## Matching a set longitudinal speed of sound within crystals that contain copper

Target: a longitudinal speed of sound of 6.0 km/s, give or take 0.1 km/s. Candidates: 16 crystals that contain copper. Method: PET-MAD-S 1.6 in UPET, one crystal per run. Known mean nearest-neighbour distances of the candidates, from earlier calculations:

\begin{tabular}{lr}
\hline
candidate & mean nearest-neighbour distance (Å) \\
\hline
Ti3Cu (Pm-3n) & 2.5593 \\
GaCu2BS4 (I-4) & 2.0764 \\
CuAg3 (Cu3Au type) & 2.8266 \\
InCu2Au2Sn (I4mm) & 2.6906 \\
Be2AlCuS4 (I-42m) & 2.1693 \\
CdCu3SeS3 (Amm2) & 2.3029 \\
LuYCuOs (F-43m) & 2.9262 \\
Ti3Cu2W (P4/mmm) & 2.6700 \\
In2CuSbS2 (I-4m2) & 2.4893 \\
CuAuSnSb (P3m1) & 2.6957 \\
InCuAgSn (Pm) & 2.7170 \\
ThCu2Si2 (P4/nmm) & 2.5353 \\
Cu2HgSiTe3Se (Cc) & 2.4958 \\
Ga2CuPS2 (I-4m2) & 2.3132 \\
InCu2Au (P4/mmm) & 2.7578 \\
TiZnCu2Se4 (I-42m) & 2.4174 \\
\hline
\end{tabular}

For crystals that contain copper, earlier results point one way: a larger mean nearest-neighbour distance mostly comes with a lower longitudinal speed of sound. The choice of candidate follows this.

The first crystal calculated is Cu2HgSiTe3Se. Result: 3.3 km/s. Since that is too low, we pick a crystal with a smaller mean nearest-neighbour distance, namely GaCu2BS4 at 2.0764 Å. It gives 6.0 km/s. GaCu2BS4 gives 6.0 km/s, which meets the target of 6.0 km/s. That took two runs.